Here the goal is a Fermi velocity of 5.32 ×10⁵ m/s, to within 0.30 ×10⁵ m/s, and the candidates are 15 crystals of the Cu3Au type. Using WC in Quantum ESPRESSO 7.5, we calculate them one at a time. Earlier calculations already give the mean nearest-neighbour distance of each candidate, as listed below.

\begin{tabular}{lr}
\hline
candidate & mean nearest-neighbour distance (Å) \\
\hline
Al3Ag & 2.8566 \\
ZrZn3 & 2.8288 \\
TaRu3 & 2.7311 \\
Ag3Au & 2.8748 \\
ScAl3 & 2.8787 \\
AlFe3 & 2.5493 \\
Li3Au & 2.7863 \\
Ni3Pt & 2.5507 \\
AlNi3 & 2.4904 \\
TaIr3 & 2.7523 \\
TaRh3 & 2.7271 \\
TiZn3 & 2.7237 \\
FeCo3 & 2.4714 \\
ZrAl3 & 2.8803 \\
ScGa3 & 2.8678 \\
\hline
\end{tabular}

Previous results give us a rule of thumb for crystals of the Cu3Au type. When their mean nearest-neighbour distance is larger, their Fermi velocity is mostly higher too, and this guides the choice.

Li3Au goes first, and its Fermi velocity comes out at 7.07 ×10⁵ m/s.

The result is above the target, so we turn to a crystal with a smaller mean nearest-neighbour distance, namely TaRh3 (2.7271 Å), which gives 5.32 ×10⁵ m/s.

This is the crystal we were looking for.